We have 12 crystals of space group P4/mmm and want one with a transverse speed of sound of 4.8 km/s, give or take 0.1 km/s. Each candidate gets its own MACE-MPA-0 calculation in MACE.

The mean atomic mass of every candidate is already known, as the table below lists.

\begin{tabular}{lr}
\hline
candidate & mean atomic mass (u) \\
\hline
Sr2HfTaO6 & 63.07 \\
HfWO4 & 71.05 \\
AlCuPt6 & 157.63 \\
TaAlIr2 & 148.09 \\
BaTaPO2 & 76.25 \\
Fe5Co4Pt & 71.00 \\
V5Mo3 & 67.82 \\
SrZrAl2O6 & 32.88 \\
DyYN2 & 69.86 \\
TiCo2Ag & 68.40 \\
AlCdNi6C2 & 51.56 \\
Ta2FeRu & 129.70 \\
\hline
\end{tabular}

Earlier results for crystals of space group P4/mmm show that those with a higher mean atomic mass mostly have a lower transverse speed of sound. This trend guides the choice of candidates. For Ta2FeRu, the first candidate, the calculation returns 2.1 km/s. The result falls short. The next candidate, SrZrAl2O6, has a lower mean atomic mass of 32.88 u and yields 4.8 km/s. The result meets the target of 4.8 km/s, so this crystal is the answer.